Find the strain along [0001] under uniaxial stress at which NbN (NiAs type) has a mean nearest-neighbour distance of 2.2327 Å, within 0.0008 Å. The runs use PBE in CP2K. The search is restricted to 0, +0.8, +1.6 and +2.4 %, since no other settings can be run.

We begin at 0 % and obtain 2.2226 Å.
With the value too low and given that stretching a crystal usually moves its atoms apart, the search moves to +1.6 %. Result: 2.2324 Å.
This lies within the tolerance, so the search ends after two runs.